### Selecting one of the crystals that contain tantalum by its maximum zone-centre phonon frequency without LO shift

Out of 13 crystals that contain tantalum, I want one whose maximum zone-centre phonon frequency without LO shift comes to 393 cm⁻¹ within 20 cm⁻¹. The calculations use PBEsol in the unnamed code, and I do them for one candidate at a time.

For each candidate, the mean nearest-neighbour distance is known from earlier calculations:

| candidate | structure | mean nearest-neighbour distance (Å) |
|---|---|---|
| TaAlCuAg | P4mm | 2.6318 |
| TaMoCS | P3m1 | 2.2871 |
| TaW2N3 | R32 | 2.1904 |
| Ti2TaSi6 | C222 | 2.5516 |
| Ta2VN3 | R32 | 2.1546 |
| TiTaAl5W | P4/mmm | 2.7538 |
| TaNbAg2 | P4/mmm | 2.7699 |
| TaAl2W | P4/mmm | 2.7571 |
| Ta3W2 | Fmmm | 2.7385 |
| Hf6Ta | I4/mmm | 3.0679 |
| Ti2Ta3 | I4/mmm | 2.8015 |
| Ta3WC2 | P3m1 | 2.1543 |
| TaMoN2 | Pmma | 2.1701 |

Earlier results for crystals that contain tantalum show that those with a larger mean nearest-neighbour distance mostly have a lower maximum zone-centre phonon frequency without LO shift. This relation guides the choice among the candidates.

1. Starting with TaNbAg2, I obtain a maximum zone-centre phonon frequency without LO shift of 200 cm⁻¹.
2. Below the target, so next comes TaAlCuAg, whose mean nearest-neighbour distance is smaller at 2.6318 Å. It gives 324 cm⁻¹.
3. A straight line through the last two points gives a target mean nearest-neighbour distance of roughly 2.5550 Å. Among those left, Ti2TaSi6 is closest at 2.5516 Å, and its result is 407 cm⁻¹.

This crystal meets the criterion, so I stopped after three runs.